At which biaxial strain in the (110) plane does Ga2HgSe4 (I-4) attain a mean nearest-neighbour distance of 2.453 Å within 0.001 Å? I address this question with r2SCAN in VASP. For this question I was limited to -3, -2, -1 and 0 %.

My first run, at 0 %, gives 2.460 Å.

At this point my result was too high. It is known that stretching a crystal usually moves its atoms apart, so the next setting I chose was −1 %, and it yielded 2.453 Å. This is close enough to 2.453 Å to meet the tolerance, and I stopped there.